MgSiO3 (C2/m): the mean nearest-neighbour distance as a function of the biaxial strain in the (001) plane

The aim is to find the biaxial strain in the (001) plane at which MgSiO3 (C2/m) has a mean nearest-neighbour distance of 1.709 Å, to within 0.001 Å. Each run uses PBEsol in VASP 6.6.1. No setting other than 0, +1.5, +3 and +4.5 % is available for a run.

At +4.5 %, the starting point, the result is 1.718 Å. The value so far is too high. Since stretching a crystal usually moves its atoms apart, the next setting is +3 %. It gives 1.714 Å. A linear estimate from the last two results puts the target near +1.1 %. The closest setting available, +1.5 %, gives 1.709 Å. The target was 1.709 Å. This result is within the tolerance, so no further run is needed.